We look for the biaxial strain in the (0001) plane at which CaZnO2 (P3m1) has a strain normal to the plane of 0.69 %, within 0.20 %, and run PBEsol calculations in VASP 6.6.1 to find it. The workflow accepts only -2, -1, +1 and +2 % as settings, so the answer has to come from this list.

We begin with +2 %, which gives -1.51 %. So far the result is too low. We know that a crystal that is stretched in a plane usually gets thinner across it, so the next run uses +1 % and gives -0.75 %. Fitting a straight line to the last two runs puts the target near -0.9 %. We take -1 %, the closest setting, which yields 0.75 %. This meets the target of 0.69 % within the tolerance, which ends the search after three runs.

The table below lists every run described above, in the order we made them.

| strain (%) | normal strain (%) |
|---|---|
| 2 | -1.51 |
| 1 | -0.75 |
| -1 | 0.75 |